**Tuning the change in volume per atom of TiTa2NbN4 (R3m) by pressure**

The task is to find the pressure that brings the change in volume per atom of TiTa2NbN4 (R3m) to -1.51 % within 0.10 %. To this end, calculations were performed with PBE in the unnamed plane-wave code. The runs are restricted to 2, 4, 6 and 8 GPa, and no other settings are available.

The initial run was made at 4 GPa and produced -1.28 %.

This value is too high, and a single run does not show in which direction to proceed. A second run was therefore made at 6 GPa, giving -1.88 %.

Although the target of -1.51 % lies between the results of the neighbouring settings 4 GPa and 6 GPa, neither result is within the tolerance, and the search concludes here. The closest is 4 GPa, with -1.28 %. A linear estimate between the two results puts the target near 4.8 GPa.